Goal: find the biaxial strain in the (0001) plane at which HgCdSe2 (R3m) has a density of 7.283 g/cm³ within 0.010 g/cm³, using Stillinger-Weber calculations in LAMMPS. At settings other than -3, -2, -1 and 0 %, no runs can be done.

Starting at 0 % yields 7.004 g/cm³. It is known that stretching a crystal usually lowers its density. With the current value too low, that points to -2 %, and the run there gives 7.188 g/cm³. Drawing a straight line through the last two points puts the target near -3.0 %, so -3 % comes next and gives 7.282 g/cm³. This falls within the tolerance, so the search for 7.283 g/cm³ ends with three runs.